We search 12 crystals of space group I4_1/amd for one with a minimum direct gap of 2.530 eV, allowing 0.200 eV either way. Each candidate is calculated on its own, with r2SCAN in the unnamed code.

The table below lists the mean nearest-neighbour distance for each candidate, taken from earlier calculations.

```
candidate  mean nearest-neighbour distance (Å)
HfSiO4                                  1.7052
MgWO4                                   1.8190
ThGeO4                                  1.8572
SrAg2O2                                 2.1571
LuVO4                                   1.7954
MgCr2O4                                 1.9725
ZrSiO4                                  1.7089
HfSiS4                                  2.2040
LuAgO2                                  2.2482
Ag2PbO2                                 2.1650
Si2Sn                                   2.4671
HfSiSe4                                 2.3487
```

Here is a helpful pattern from earlier results: among crystals of space group I4_1/amd, the minimum direct gap mostly falls as the mean nearest-neighbour distance rises. So we let the mean nearest-neighbour distance guide our choice.

Our first candidate, SrAg2O2, gives 1.792 eV.

The value is below the target. We move to a smaller mean nearest-neighbour distance and pick MgCr2O4, with 1.9725 Å, which gives 2.519 eV.

This crystal matches the target of 2.530 eV, so we are done after two runs.